I search for the biaxial strain in the (001) plane that gives NbAlCoRu (P4mm) a Fermi velocity of 2.829 ×10⁵ m/s (tolerance 0.010 ×10⁵ m/s), calculating with PBE in Quantum ESPRESSO. The geometries come from an earlier relaxation with PBEsol. I can only run the calculations at -2.4, -1.6, -0.8 and 0 %.

Run 1, at 0 %, gives 2.897 ×10⁵ m/s. My first run was at one end of the range of settings, and its value came out too high. That leaves only settings on one side, so I ran -0.8 % next. It gives 2.823 ×10⁵ m/s. This is close enough to 2.829 ×10⁵ m/s, and the search ends.